# Screening crystals that contain caesium for a target minimum direct gap

Among 11 crystals that contain caesium, a crystal is sought whose minimum direct gap lies within 0.2 eV of 1.4 eV. The minimum direct gap is obtained candidate by candidate from HSE03 calculations in VASP. Structural relaxation had been carried out in advance with PBE, and the resulting geometries were used as given. The table below gives the known mean atomic mass for every candidate.

```
candidate,structure,mean atomic mass (u)
Cs3Br2F,P-6m2,96.3
CsMgCl3,P6_3/mmc,52.7
Cs3Br2Cl,P-6m2,99.0
Cs2AlCuBr6,Fm-3m,83.6
Cs2LiLuCl6,Fm-3m,66.0
Cs3HBr2,P-6m2,93.3
Cs2LaAgCl6,Fm-3m,72.5
Cs2NaLaCl6,Fm-3m,64.0
Cs2RbLaCl6,Fm-3m,70.3
Cs2GePbI6,P4/mmm,130.7
Cs2LiInCl6,Fm-3m,60.0
```

Earlier results for crystals that contain caesium show that those with a higher mean atomic mass mostly have a smaller minimum direct gap, and this guides the choice of candidates.

1. The first candidate is CsMgCl3, whose minimum direct gap comes out as 6.2 eV.
2. Because the result is too high, a candidate with a higher mean atomic mass followed, namely Cs3Br2Cl with 99.0 u. The calculated value is 5.2 eV.
3. As the value is too high, the search moved to a higher mean atomic mass, taking Cs2GePbI6 (130.7 u). The outcome was 1.2 eV.

This crystal meets the requirement, and the search is accordingly closed.